For NaLiMg2F6 (Amm2), which pressure gives a density of 3.22 g/cm³, within 0.02 g/cm³? I find out by running r2SCAN calculations in VASP 6.6.1. Keep in mind that the calculations cover just 0, 2.5, 5 and 10 GPa. Values in between were not computed.

I start at 10 GPa and get 3.47 g/cm³. The value so far is too high. Since pressure raises the density, I know which side to search on, and I try 2.5 GPa next. It gives 3.22 g/cm³. That is close enough to 3.22 g/cm³, and the search ends.